**In search of the right strain along [100] under uniaxial stress: the mean nearest-neighbour distance of Sr6SnPbO2 (P4/mmm)**

My question here is simple: what strain along [100] under uniaxial stress brings the mean nearest-neighbour distance of Sr6SnPbO2 (P4/mmm) to 2.744 Å, give or take 0.001 Å? To find out, I ran MACE-MPA-0+D3(BJ) calculations in MACE 0.3.16. I could only run the calculations at -2, -1, 0, +1 and +2 %, so the answer has to come from those settings.

At -1 %, the result is 2.755 Å.

So far the value was too high. It is well established that stretching a crystal usually moves its atoms apart, so the next setting to try was -2 %, and it gave 2.745 Å. That result lies within the tolerance, so two runs were all it took.